We search 14 films that contain silicon for an ionisation energy of 4.313 eV, with a tolerance of 0.200 eV, calculating one candidate at a time with RPBE in GPAW 26.7.0. The geometries come from an earlier relaxation with PBE.

The following table gives the band gap for each candidate, as found in earlier calculations.

```
candidate,crystal structure,film,band gap (eV)
SiO2(010),Cc,4.4 Å,5.88
SnSiO4(100),P-42_1m,9.1 Å,1.93
SiSnC2(11-20),P6_3mc,6.7 Å,0.57
SiSn(0001),P-6m2,"14.1 Å, H-capped",0.34
Si3N4(0001),P6_3/m,5.9 Å,2.23
ZrSiO4(001),I4_1/a,8.0 Å,3.83
SiGeN2O(100),P2_1,9.7 Å,2.85
Si2GeC(11-20),P3m1,3.5 Å,0.62
SiCO4(110),C222_1,13.5 Å,3.13
SiGeO4(110),C222_1,5.1 Å,4.40
SiGeSn2(11-20),R3m,"8.7 Å, H-capped",1.00
ZnSiN2(010),Pna2_1,9.5 Å,2.47
TiSiC2(11-20),P3m1,9.7 Å,0.95
SiC(10-10),wurtzite,"8.0 Å, H-capped",3.03
```

To guide the choice, we rely on earlier results for films that contain silicon: where the band gap is larger, the ionisation energy is mostly higher as well.

1. We start with ZnSiN2(010). Its ionisation energy is calculated to be 5.944 eV.
2. The value lies above the target, and the next choice is therefore Si2GeC(11-20), with a smaller band gap of 0.62 eV. Its result is 4.655 eV.
3. The result is above the target, so we move to a crystal with a smaller band gap. We choose SiSn(0001) (0.34 eV), which gives 4.263 eV.

That matches the target of 4.313 eV within the tolerance, and the search is complete after three runs.